The question is which of 9 films with (100) faces reaches an ionisation energy of 7.2 eV, within 0.1 eV. Candidates are calculated one after another using HSE06@PBE in GPAW. Relaxation was done separately, with PBE, ahead of these calculations. Each candidate and its band gap, computed earlier:

```
candidate       crystal structure                   film  band gap (eV)
Sr2ZrSnO6(100)               I4/m                  8.7 Å            4.2
MgSiN2(100)                Pna2_1                 13.3 Å            3.5
Li2AgSb(100)                 Cmcm                 12.1 Å            0.7
Si2SO3(100)                     –  8 Å, S at the surface            1.7
Zn2CdSeS2(100)               Imm2                  4.0 Å            3.3
LiBeP(100)                 P4/nmm                  7.2 Å            2.2
ZrHfO4(100)                  Pmmn                  7.2 Å            5.5
LaClO(100)                 P4/nmm                  6.2 Å            5.6
Ga2InN3(100)               Cmc2_1                 15.0 Å            2.1
```

Among films with (100) faces, a larger band gap has mostly gone with a higher ionisation energy in earlier results, so that guides which candidate to try.

1. The first candidate is Si2SO3(100). Its ionisation energy comes out as 5.0 eV.
2. That is below the target, so the next candidate should have a larger band gap: Sr2ZrSnO6(100), whose band gap is 4.2 eV. It gives 7.3 eV.

That matches the target of 7.2 eV within the tolerance. Search done after two runs.